Search among crystals with the Heusler structure that contain ruthenium for a given elastic constant C11

Among 10 crystals with the Heusler structure that contain ruthenium, one with an elastic constant C11 of 420 GPa, within 5 GPa, is sought. The elastic constant C11 is obtained with PBEsol in the unnamed code, one candidate per run. The following values of the formation energy come from earlier calculations on the candidates.

```
candidate  formation energy (eV/atom)
VFeRu2                        -0.0635
FeRu2Pb                        0.4097
TiTaRu2                       -0.5327
AlRu2Mo                       -0.2925
AlGaRu2                       -0.4693
TaAlRu2                       -0.7169
TaFeRu2                       -0.1361
ScTaRu2                       -0.5967
AgRu2W                         0.3606
AlCu2Ru                       -0.0173
```

The candidates are crystals with the Heusler structure that contain ruthenium. For such crystals with the Heusler structure that contain ruthenium, earlier results link a higher formation energy with a lower elastic constant C11 in most cases. The choice relies on this link. The first candidate is AlRu2Mo, with an elastic constant C11 of 358 GPa. The value falls short of the target, so the search moves to a lower formation energy. ScTaRu2, at -0.5967 eV/atom, gives 417 GPa. ScTaRu2 meets the target with 417 GPa, after two runs in total.